For Na3Sb (P6_3/mmc), we search for the share of Na replaced by K that brings the lattice parameter a to 5.98 Å within 0.02 Å. Each run is an MS2 calculation in VASP 6.6.1. The choice is limited to 0, 66.7, 83.3 and 100 %. Runs at other settings are not possible.

The first run, at 100 %, gives 6.07 Å. Because the first run already sat at the end of the range and came out too high, every remaining setting lies on one side of it. We therefore continued with 66.7 % and obtained 5.97 Å. Since this is within the tolerance, we stop here.